For HgS (zinc blende), the share of S replaced by Se is sought at which the volume per atom equals 25.551 Å³, within 0.200 Å³. Calculations with PBEsol, carried out in Quantum ESPRESSO, provide the answer. It should be understood that results can be obtained solely at 0, 25, 50, 75 and 100 %.

The initial run is made at 25 %. It gives 26.297 Å³.

Being too high, this value calls for a second run, since the direction of change cannot be inferred from one result. At 75 % the value is 28.016 Å³.

Drawing a straight line through the two most recent results, one expects the target at roughly 3 %. At 0 %, the nearest setting to this, the value is 25.456 Å³.

The result is thus close enough to the target, and the search is complete after three runs.